At which pressure does the lattice parameter a of PdPtTe2 (P-3m1) come to 4.1633 Å, within 0.0020 Å? Calculations with PBEsol, carried out in ABINIT, are used to answer this. The settings for which runs can be made are limited to 0, 1, 2, 3 and 4 GPa. Values between or beyond these cannot be calculated.

The initial calculation at 0 GPa yields 4.2044 Å. It is known that pressure usually shortens the lattice parameters. As the value so far is too high, the next setting lies on the side this indicates, and the run at 2 GPa gives 4.1827 Å. A linear estimate from the last two results places the target at about 3.8 GPa. The closest setting available, 4 GPa, gives 4.1628 Å. The target is thus met within the tolerance, and the search concludes after three runs.

The table below summarises every run described so far, arranged in the order of execution.

```
pressure (GPa)	a (Å)
0	4.2044
2	4.1827
4	4.1628
```